Using r2SCAN+D3(BJ) in the unnamed code, candidates from 9 crystals of space group C2/m that contain sulfur are calculated one after another to find a volume per atom of 29.46 Å³, within 0.20 Å³. Each candidate's mean atomic mass, known beforehand, appears in the table below.

```
candidate   mean atomic mass (u)
HfSn2Se2S4                 78.01
TiW2SnS8                   65.89
InSbS                      89.55
Ga2Se2S3                   56.22
TiSn2Te2S4                 74.30
ZrTiS4                     44.56
ZrSn2Se2S4                 68.31
TiSn2Se2S4                 63.50
Sn2SeS3                    68.76
```

Among crystals of space group C2/m that contain sulfur, a higher mean atomic mass has mostly gone with a larger volume per atom in earlier results. The choice of candidates follows this trend. For TiW2SnS8, the first candidate, the volume per atom comes out as 20.20 Å³. This is too low, so a crystal with a higher mean atomic mass is next: InSbS, with 89.55 u. It gives 29.56 Å³. Here the search stops, since this crystal meets the target within the tolerance.